Calculations with LDA+SOC in the unnamed code are used to find the strain along [1-100] under uniaxial stress at which MoS2 (R3m) attains a minimum direct gap of 1.706 eV, to within 0.010 eV. Runs can be carried out at -2, -1, 0, +1 and +2 %, and at no other setting.

A first calculation at 0 % yields 1.763 eV. As the value exceeds the target and the direction of change is not yet known, a further run at -2 % is made. It yields 1.859 eV.

A straight line through the last two runs reaches the target at about +1.2 %. The nearest available setting is +1 %, which gives 1.708 eV. This is within the tolerance, and the search ends after three runs.